This example searches 10 crystals with the Heusler structure for an elastic constant C11 of 292.58 GPa, within 10.00 GPa. Using MACE 0.3.16 with MACE-MPA-0, we calculate the candidates one by one. For each candidate, the mean nearest-neighbour distance is known from earlier calculations:

```
candidate  mean nearest-neighbour distance (Å)
MnW2Si                                    2.61
Ca2LiGa                                   3.24
AlFeCo2                                   2.48
Al2FeCo                                   2.47
CoAg2Sn                                   2.83
MnGaNi2                                   2.52
Fe2CoRh                                   2.55
Li2AgSb                                   2.84
AgPd2Sn                                   2.82
NbAlMo2                                   2.76
```

For crystals with the Heusler structure, a larger mean nearest-neighbour distance has mostly gone together with a lower elastic constant C11 in earlier results. We use this to decide which candidate to try.

We begin with NbAlMo2. Its elastic constant C11 comes out as 157.37 GPa. As the value falls short of the target, a crystal with a smaller mean nearest-neighbour distance is chosen next. This is Al2FeCo, at 2.47 Å, and the result is 297.63 GPa. Since the result lies within the tolerance of the target, this is the crystal we were searching for.